The runs below search for the pressure that gives Ti3Cu5Mo2 (P3m1) a mean nearest-neighbour distance of 2.583 Å, allowing 0.004 Å either way. They were done with PBEsol in VASP. The data set contains runs for 0, 5, 10 and 15 GPa, and for no other settings.

A first run is made at 0 GPa. It gives 2.610 Å.

The current value is too high, and pressure usually brings the atoms closer together. The search therefore moves to 10 GPa, which gives 2.559 Å.

A straight line through the last two runs reaches the target at about 5.3 GPa. The nearest available setting is 5 GPa, which gives 2.583 Å.

Since this falls within the tolerance, the search is complete.